# Crystals of three elements: selection by Debye temperature

Among 11 crystals of three elements, a crystal is sought whose Debye temperature is 246.5 K, within 10.0 K. Each candidate is calculated in turn with PET-MAD-S 1.6, using UPET.

For each candidate, previous calculations provide the volume per atom, as shown below.

```
candidate  structure  volume per atom (Å³)
Al7Sb6As         R3m                28.567
Ge3Sn3N8          Pm                14.493
TiSi4C5          R3m                10.879
Ti2AlAg         P3m1                16.915
WS2O          P6/mmm                22.302
Hf4CN2        I4/mmm                13.523
Al4Bi3As       P-4m2                29.783
Ga5Sb4As       I-4m2                27.630
In7AsP6           Cm                26.078
Sr2BiH        P4/mmm                31.276
ZrTa3C4         Pmmm                11.555
```

The choice is guided by earlier results for crystals of three elements: in these, a larger volume per atom mostly accompanies a lower Debye temperature. First, ZrTa3C4 is calculated, giving 508.0 K. Since the result is too high, WS2O is chosen next for its larger volume per atom of 22.302 Å³. The result is 431.7 K. The value lies above the target. The next candidate has a larger volume per atom: Al4Bi3As, at 29.783 Å³, which gives 243.0 K. This matches the target of 246.5 K within the tolerance, so the search is complete.